The question here: at what strain along [100] under uniaxial stress does the volume per atom of Na5LiF6 (C2/m) reach 12.175 Å³, within 0.004 Å³? We answer it with PBE calculations in VASP. In this set of calculations, runs are possible at -1.5, -1, -0.5 and 0 % and nowhere in between.

A first run at 0 % comes out at 12.204 Å³. The current value is too high. From physics, stretching a crystal usually gives it more volume, so the search moves on to -0.5 %. The result is 12.174 Å³. This lands close enough to 12.175 Å³, and we stop. For exactly 12.175 Å³, interpolation between the runs gives about -0.483 %.